At which biaxial strain in the (0001) plane does the minimum direct gap of Si6SnC7 (R3m) reach 2.451 eV, within 0.002 eV? I answer this with LDA calculations in SIESTA. I took the structures from an earlier relaxation with r2SCAN. The available settings are 0, +1, +2 and +3 %. I cannot run the calculation at any other value.

My first run is at +2 % and gives 2.444 eV. Too low so far. I need a second point to see the direction, and the run at 0 % gives 2.349 eV. Going the other way from the last step, I run at +3 % and obtain 2.450 eV. With 2.450 eV at +3 %, the target of 2.451 eV is reached within tolerance after three runs.